Search over pressure for the minimum direct gap of Sc2AlGaO6 (R3)

Looking for the pressure that gives Sc2AlGaO6 (R3) a minimum direct gap of 4.953 eV (within 0.008 eV). Using PBEsol in VASP 6.6.1. We can compute at 0, 2.5, 5, 7.5 and 10 GPa and at no other settings.

Started at 2.5 GPa. Result: 4.871 eV. Under the target. A second setting is needed, 0 GPa. Result is 4.766 eV. A line through the last two points hits the target near 4.5 GPa. Closest option is 5 GPa. Got 4.929 eV. Still short of target. Pushed on to 7.5 GPa. Result is 4.950 eV. The result is within the tolerance. The search is finished after four runs.